Finding the biaxial strain in the (0001) plane that gives ZrHf4C5 (R-3m) its wanted strain normal to the plane

The task: find the biaxial strain in the (0001) plane that gives ZrHf4C5 (R-3m) a strain normal to the plane of 1.1 %, within 0.1 %. We use PBE in VASP. The available runs use -2, -1, +1 and +2 %, and nothing lies in between.

We start at -1 % and obtain 0.5 %.

So far the value is too low. We know that a crystal that is stretched in a plane usually gets thinner across it. This points to -2 % as the next setting, and it yields 1.1 %.

The result falls within the tolerance, which completes the search.